Task: find the pressure at which Al2GaBN4 (P-6m2) has a minimum direct gap of 2.331 eV, give or take 0.010 eV. Each run uses r2SCAN+D4 in VASP. The structures were relaxed beforehand with PBE+D3(BJ). The available settings are 0, 1, 2, 3 and 4 GPa. No others can be run.

To begin, we take 1 GPa. This yields 2.148 eV. That is too low. One run cannot show which way to go, so we try a second setting, at 3 GPa. It gives 2.270 eV. A linear estimate from the last two points puts the target near 4.0 GPa. We run at 4 GPa, the closest setting on offer, and get 2.326 eV. This is within the tolerance, so the search ends.